Among 9 crystals of space group I-42d, one with a band gap of 1.380 eV ± 0.090 eV is to be found. LAK calculations in VASP 6.6.1 are made for one candidate at a time.

From earlier calculations, the following values of mean nearest-neighbour distance are available for the candidates:

```
candidate  mean nearest-neighbour distance (Å)
GaAuTe2                                   2.73
MgGeN2                                    1.94
CdGeP2                                    2.43
InAuTe2                                   2.82
AlAuTe2                                   2.71
InAgSe2                                   2.66
GeSe2                                     2.40
CdSnP2                                    2.57
MgGeAs2                                   2.52
```

The candidates were chosen with the help of a trend seen in earlier results for crystals of space group I-42d: where the mean nearest-neighbour distance is larger, the band gap is mostly smaller. The search is started with InAuTe2. Its band gap is found to be 0.000 eV. Too low a value is found, so the search moves to a smaller mean nearest-neighbour distance. For MgGeAs2, with 2.52 Å, 1.323 eV is obtained. The target of 1.380 eV is met within the tolerance, so this crystal is the one that was looked for.